We look among 12 crystals that contain scandium for one with a bulk modulus of 99 GPa, within 7 GPa. The bulk modulus is calculated for one candidate at a time, with r2SCAN in VASP.

Earlier calculations provide the following values of volume per atom.

```
candidate           volume per atom (Å³)
Sc3AlN4 (P4/mmm)                    10.8
Sc3AlN4 (R-3m)                      10.7
Sc2InN3 (I4/mmm)                    11.9
ScAlN2 (P4/mmm)                     10.1
Mg2ScCuS4 (I-42m)                   21.8
Sc2AlN3 (P-3m1)                     10.4
Sc3AlGe (Pm-3m)                     25.1
ScRh (CsCl type)                    16.6
Th3Sc (Cu3Au type)                  30.8
ScP (rock salt)                     18.9
ScMnS2 (P4/mmm)                     17.6
YScN2 (P4/mmm)                      13.2
```

The choice follows a trend from earlier results for crystals that contain scandium: where the volume per atom is larger, the bulk modulus is mostly lower.

1. The search begins with Sc3AlN4 (R-3m), which gives 224 GPa.
2. This is too high, so a crystal with a larger volume per atom is next: Mg2ScCuS4, with 21.8 Å³. It gives 66 GPa.
3. Linear estimate: a volume per atom of about 19.5 Å³. Nearest remaining candidate: ScP, at 18.9 Å³. Result: 102 GPa.

It meets the target within the tolerance. The search ends after three runs.